The target is a substitution energy of 0.9 eV with a tolerance of 0.2 eV, among 14 cadmium-doped crystals. Calculations use PET-OMat-S+D3(BJ) in UPET, one candidate at a time.

Known distances to the site's neighbours from earlier calculations, one per candidate:

```
candidate    crystal structure                      defect  mean distance to neighbours (Å)
Ga2SeS                   P-6m2  Cd-doped, cell of 32 atoms                             2.60
InAgO2                    R-3m  Cd-doped, cell of 28 atoms                             2.30
RbLi2H3                  P-3m1  Cd-doped, cell of 24 atoms                             2.12
InCuO2                P6_3/mmc  Cd-doped, cell of 32 atoms                             2.29
Zn6SeS5                   P3m1  Cd-doped, cell of 36 atoms                             2.53
LaGaO3                    R-3c  Cd-doped, cell of 30 atoms                             2.20
Zn2Hg2SeS3                P3m1  Cd-doped, cell of 48 atoms                             2.58
AlGa3P4                  P-43m  Cd-doped, cell of 32 atoms                             2.50
GaIn2AsP2                   Cm  Cd-doped, cell of 36 atoms                             2.56
Al2InN3                   P3m1  Cd-doped, cell of 36 atoms                             2.24
BiSb3Te3Se3                 P1  Cd-doped, cell of 30 atoms                             2.99
ScAlSe3                   P3m1  Cd-doped, cell of 35 atoms                             2.63
Ga2In2Se3S                P3m1  Cd-doped, cell of 32 atoms                             2.62
MgZnSiGeO6                  R3  Cd-doped, cell of 40 atoms                             2.25
```

The choice follows a trend from earlier results for cadmium-doped crystals: where the distance to the site's neighbours is larger, the substitution energy is mostly lower.

Cd-doped InAgO2 is calculated first and gives 2.2 eV.

Since the value exceeds the target, we pick Cd-doped AlGa3P4, with a larger distance to the site's neighbours of 2.50 Å. Its result is 1.7 eV.

To bring the value down, the next choice has a larger distance to the site's neighbours: Cd-doped ScAlSe3, with 2.63 Å, giving 0.9 eV.

That matches the target of 0.9 eV, and the search among the crystals stops here.